Screening of crystals of space group P2/c by minimum direct gap

The search covers 9 crystals of space group P2/c and seeks a minimum direct gap of 4.60 eV, within 0.04 eV. The minimum direct gap of each candidate is calculated separately with HSE06 in VASP 6.6.1. The geometries had been optimized with r2SCAN prior to the calculations reported here.

Each candidate's mean atomic mass is known in advance and appears in the following table.

| candidate | mean atomic mass (u) |
|---|---|
| TaBi2AsO8 | 67 |
| NbAlO4 | 31 |
| NbInO4 | 45 |
| TaNbBi2O8 | 68 |
| ScNbO4 | 34 |
| ScTaO4 | 48 |
| TaInO4 | 60 |
| TaBi2SbO8 | 71 |
| TaBi2PO8 | 63 |

Within crystals of space group P2/c, earlier results link a higher mean atomic mass to a smaller value of minimum direct gap in most cases. The candidates are chosen accordingly.

1. The first candidate is NbInO4, with a minimum direct gap of 4.94 eV.
2. Because the result is too high, TaInO4 is calculated next. Its mean atomic mass of 60 u is higher, and it yields 5.49 eV.
3. The value for TaInO4 departs from the expected trend and moves away from the target. This shows that the mean atomic mass is not the sole influence. The search continues. Because the result is too high, TaNbBi2O8 is calculated next. Its mean atomic mass of 68 u is higher, and it yields 4.58 eV.

This is the crystal that was looked for, and the search ends.